## Search among crystals with the Heusler structure for a target Young's modulus

Which of 12 crystals with the Heusler structure has a Young's modulus of 30.22 GPa, within 4.00 GPa? Candidates are run in turn with PBE in VASP.

Table of mean nearest-neighbour distances for all candidates, taken from earlier calculations:

| candidate | mean nearest-neighbour distance (Å) |
|---|---|
| ScZn2Au | 2.785 |
| Li2TlPb | 3.058 |
| BaSrCd2 | 3.613 |
| Li2AgSn | 2.827 |
| TiAl2Ag | 2.776 |
| Ni2AgSn | 2.681 |
| LiIn2Rh | 2.826 |
| SrCaCd2 | 3.431 |
| Li2LaCd | 3.121 |
| NbWMo2 | 2.769 |
| RbKAu2 | 3.562 |
| TiTaMo2 | 2.772 |

Guiding rule, from earlier results for crystals with the Heusler structure: the mean nearest-neighbour distance and the Young's modulus mostly move in opposite directions, so a larger mean nearest-neighbour distance points to a lower Young's modulus. First candidate: LiIn2Rh. Calculated Young's modulus: 98.05 GPa. This is too high, so a crystal with a larger mean nearest-neighbour distance is next: Li2TlPb, with 3.058 Å. It gives 30.75 GPa. That matches the target of 30.22 GPa, so this crystal is the one sought. The search is complete after two runs.